## Selecting one of the crystals of the CsCl type by its maximum zone-centre phonon frequency without LO shift

Among 10 crystals of the CsCl type, we seek one whose maximum zone-centre phonon frequency without LO shift is 184 cm⁻¹, to within 5 cm⁻¹. Each candidate is calculated in turn with PBE, using VASP 6.6.1. We begin from the values of volume per atom found in earlier calculations, which are given for each candidate in the table.

\begin{tabular}{lr}
\hline
candidate & volume per atom (Å³) \\
\hline
TaMo & 16.8 \\
IrSi & 13.6 \\
TiAu & 17.5 \\
ZrPt & 18.9 \\
TiAg & 17.7 \\
YAu & 23.4 \\
CsBr & 42.4 \\
AgW & 16.6 \\
RbBr & 37.0 \\
KBr & 33.0 \\
\hline
\end{tabular}

Among crystals of the CsCl type, a larger volume per atom has mostly gone together with a lower maximum zone-centre phonon frequency without LO shift in earlier results. We use this tendency to choose among the candidates.

1. The search starts at TaMo, whose calculated maximum zone-centre phonon frequency without LO shift is 220 cm⁻¹.
2. The value lies above the target, which points to a crystal with a larger volume per atom. For YAu, with 23.4 Å³, the result is 96 cm⁻¹.
3. Joining the last two results by a straight line, we expect the target at a volume per atom of roughly 18.7 Å³. Among the candidates left, ZrPt (18.9 Å³) is nearest, and its result is 117 cm⁻¹.
4. Too low a value calls for a smaller volume per atom. The next candidate is TiAu, at 17.5 Å³, and it yields 126 cm⁻¹.

Consider what the calculations have established. By the guiding rule and the values already obtained, the sought crystal ought to have a volume per atom lying between 16.8 Å³ and 17.5 Å³. Among the candidates not yet examined, none does. The search therefore finds no crystal, and the nearest result remains 220 cm⁻¹ for TaMo.